At which share of In replaced by Al does the longitudinal speed of sound of In6As5P (Cm) come to 5.08 km/s, within 0.10 km/s? This was determined from PET-OMat-S calculations performed in UPET 0.3.1. Runs are available at 0, 33.3, 66.7, 83.3 and 100 % and at no other settings.

The first calculation, at 0 %, gave 4.05 km/s.

The result at the limiting setting was too low, which left a single direction open for the search. The value obtained with 33.3 % was 4.51 km/s.

The last step moved in the right direction but not far enough, so the next calculation was made further on, at 66.7 %. It gave 5.14 km/s.

The result is within the tolerance, and no further runs were needed. In total the search took three runs.

By interpolation, the precise value of 5.08 km/s corresponds to about 63.5 %.

The following table gathers every run mentioned in this section, arranged in the order in which each was made.

```
share replaced (%)  longitudinal speed of sound (km/s)
0                                                 4.05
33.3                                              4.51
66.7                                              5.14
```